We want the pressure at which the volume per atom of LiI (rock salt) comes to 23.03 Å³, give or take 0.20 Å³, and we are finding it with PBEsol in Quantum ESPRESSO. We can carry out the calculations at 0, 1.5, 3 and 6 GPa, and at no other settings.

Starting from 0 GPa, we get 25.71 Å³. So far the result is too high. Since pressure lowers the volume per atom, we moved to 1.5 GPa next, and that gave 24.25 Å³. A linear estimate from the last two runs points to about 2.8 GPa. The nearest available setting is 3 GPa, and it gives 23.14 Å³. This is close enough to the target of 23.03 Å³, and we stop after three runs.